## Selecting from crystals of space group C222 that contain oxygen on the basis of minimum direct gap

Using the unnamed code at the r2SCAN level, we calculate the minimum direct gap of 10 crystals of space group C222 that contain oxygen one at a time until a value of 6.8 eV, within 0.1 eV, is found. Previously computed values of the mean nearest-neighbour distance are collected for all candidates in the following table.

```
candidate	mean nearest-neighbour distance (Å)
Zr3GeO8	1.978
HfTi3O8	1.941
ZrSi2O6	1.652
Zr3TiO8	2.012
HfSi2O6	1.650
Si2GeO6	1.622
Sn9Pb3O16	2.132
TiSi2O6	1.635
ZrHfTi2O8	1.982
Si2CO6	1.475
```

In the case of crystals of space group C222 that contain oxygen, earlier work shows that a larger mean nearest-neighbour distance is largely associated with a smaller minimum direct gap, and the search is steered accordingly.

The first candidate, HfSi2O6, gives a minimum direct gap of 5.8 eV. The result is below the target, so Si2CO6, with a smaller mean nearest-neighbour distance of 1.475 Å, is calculated next and gives 6.8 eV. As this matches the target within the tolerance, the crystal sought has been found and the search terminates.